Which pressure brings the mean nearest-neighbour distance of BaCaHf2O6 (I-42m) to 2.185 Å, within 0.001 Å? Calculations with SevenNet-0+D3(BJ) in SevenNet can answer this. It should be said that the calculations are restricted to 0, 1.5, 3 and 4.5 GPa.

At 0 GPa, the calculation gives 2.191 Å. Because pressure usually brings the atoms closer together, and the current value is too high, the appropriate next step is 3 GPa. The run there gives 2.179 Å. A straight line through the last two runs reaches the target at about 1.5 GPa. The nearest available setting is 1.5 GPa, which gave 2.185 Å. This agrees with 2.185 Å within the tolerance, so no further runs are needed.